# Searching among crystals with the rock-salt structure for a wanted shear modulus

Calculations with WC in GPAW 26.7.0 are used to identify which of 11 crystals with the rock-salt structure reaches a shear modulus of 25.9 GPa, within 1.0 GPa, by taking the candidates one at a time.

Each candidate's volume per atom is available from earlier calculations, and the table that follows sets these values side by side.

| candidate | volume per atom (Å³) |
|---|---|
| BaSe | 35.409 |
| PdSe | 17.761 |
| BaS | 32.020 |
| AlP | 16.049 |
| BaO | 20.990 |
| PbSe | 28.309 |
| TaGe | 17.697 |
| CdO | 12.889 |
| LaS | 24.568 |
| SrTe | 36.082 |
| CeS | 22.178 |

The choice of candidates is guided by what earlier results show for crystals with the rock-salt structure, namely that those with a larger volume per atom mostly have a lower shear modulus. The first candidate is CdO, and its shear modulus comes out as 48.9 GPa. Since the value lies above the target, we turn to a crystal with a larger volume per atom, namely LaS with 24.568 Å³, and obtain 42.7 GPa. That result is too high, so a crystal with a larger volume per atom comes next: SrTe, whose volume per atom is 36.082 Å³. It gives 21.8 GPa. From the last two points, a straight line reaches the target at a volume per atom of about 33.823 Å³. We therefore calculate BaSe, whose volume per atom of 35.409 Å³ is closest, and obtain 23.1 GPa. Because the last value is too low, the next candidate should have a smaller volume per atom. BaS, at 32.020 Å³, is chosen and yields 26.5 GPa. With that, the search is over, since this crystal matches the target within the tolerance after five runs.